Task: find the strain along [11-20] under uniaxial stress at which the band gap of BN (P6_3/mmc) reaches 3.382 eV, within 0.005 eV. Calculations with LDA in PySCF answer this. Before the calculations, each structure was relaxed with rev-vdW-DF2. Runs are possible only at -1.6, -0.8, 0, +0.8 and +1.6 %.

Starting at −0.8 % gives 3.367 eV. The result falls short of the target. A second run at 0 %, to find the direction, gives 3.350 eV. The last two runs, joined by a straight line, meet the target at roughly −1.51 %. The next run is at −1.6 %: 3.384 eV. The search ends at −1.6 %: 3.384 eV meets 3.382 eV, after three runs.